# The lattice parameter a of Sc (hcp) as a function of pressure

To determine the pressure that gives Sc (hcp) a lattice parameter a of 3.227 Å (within 0.005 Å), I performed calculations with PBEsol in GPAW. Calculations are available only at the following settings: 0, 1.5, 3 and 6 GPa.

A first calculation at 0 GPa yields 3.275 Å. The search has so far produced a value that is too high. As pressure usually shortens the lattice parameters, the setting to try next is 1.5 GPa. Its result is 3.249 Å.

On a linear estimate from the last two runs, the target lies at about 2.8 GPa. The next run was therefore at 3 GPa, which is as close as the settings allow, and it gives 3.225 Å. The result falls within the tolerance, and three runs were enough to reach it.